Suppose we need the volume per atom of K2AgBi (Cmcm) to be 45.8 Å³, within 0.5 Å³. Calculations with PBE in VASP 6.6.1 tell us which share of K replaced by Cs achieves this. Calculations are available only at the following settings: 0, 25, 75 and 100 %.

The first run, at 25 %, gives 39.5 Å³.

The value is too low, and the direction to move is not yet known, so a second run follows at 100 %. It yields 46.1 Å³.

This is within the tolerance, so the search ends here after two runs.

If exactly 45.8 Å³ is wanted, interpolation between the runs suggests about 96.6 %.